Question: at which strain along [11-20] under uniaxial stress does the minimum direct gap of InSe (R3m) reach 1.010 eV, within 0.009 eV? Calculations with HSE06+D3(BJ)-ATM in the unnamed code are used to find out. Geometries come from an earlier relaxation with PBE+D3(BJ). The available settings are -0.8, 0, +0.8 and +1.6 %, and no others can be run.

At +1.6 % the result is 0.890 eV. With the first run at the end of the range and the result too low, the search can only go one way. 0 % comes next and gives 1.007 eV. Close enough to 1.010 eV. Stopped after two runs.